Volume per atom as the selection criterion among crystals that contain aluminium

Among 15 crystals that contain aluminium, one with a volume per atom of 17.2 Å³, within 0.6 Å³, was sought. Candidates were calculated one after another with PBE in the unnamed plane-wave code.

The table below gives the known mean atomic mass of every candidate.

| candidate | structure | mean atomic mass (u) |
|---|---|---|
| GaAl3As4 | I-42m | 56.29 |
| ZrAl5N6 | P-6m2 | 25.85 |
| Al2GaP2 | P4mm | 37.13 |
| AlRu | C2/c | 64.03 |
| TiAl3 | Cu3Au type | 32.20 |
| Al5GaN6 | P3m1 | 24.06 |
| RbAl2 | P6/mmm | 46.48 |
| AlNi | C2/m | 42.84 |
| Al3InAs4 | P-43m | 61.93 |
| YAl3N4 | I4/mmm | 28.23 |
| Al4Pt | F-43m | 60.60 |
| MgAlC2N2 | C2/m | 17.22 |
| RbAl2 | P6_3/mmc | 46.48 |
| ScAl2P3 | P4/mmm | 31.97 |
| AlPd4 | P-43m | 90.53 |

Earlier results for crystals that contain aluminium showed that those with a higher mean atomic mass mostly had a larger volume per atom. This trend guided the choice of candidates. The first calculation, for Al5GaN6, returned 10.8 Å³. Below target, so the search moved to a higher mean atomic mass: RbAl2 (P6/mmm) (46.48 u) gave 29.8 Å³. Linear estimate of the mean atomic mass at the target: about 31.61 u. Nearest remaining candidate: ScAl2P3 (31.97 u). Result: 17.0 Å³. This crystal met the target, so the search stopped here.